We search 12 crystals of space group Cmcm that contain chlorine for one with a density of 4.062 g/cm³, within 0.070 g/cm³, and calculate the density with r2SCAN in VASP for one candidate at a time.

Below, we list the mean atomic mass of each candidate, available before the search.

```
candidate   mean atomic mass (u)
CsAgCl2                     77.9
CsKCl2                      60.7
CsAg2Cl3                    75.8
CsNaCl2                     56.7
CsAg2BrCl2                  83.2
CsInCl2                     79.7
CsLi2Cl3                    42.2
CsCuCl2                     66.8
KNaCl2                      33.2
CsCu2Cl3                    61.1
InCl                        75.1
AgCl                        71.7
```

Among crystals of space group Cmcm that contain chlorine, a higher mean atomic mass mostly goes with a higher density, according to earlier results. The search uses this to pick candidates.

1. The first candidate is KNaCl2, and its density comes out at 1.946 g/cm³.
2. Too low. We therefore turn to CsCuCl2, whose mean atomic mass is higher at 66.8 u, and obtain 4.109 g/cm³.

This crystal is the one the search looks for, so it ends here.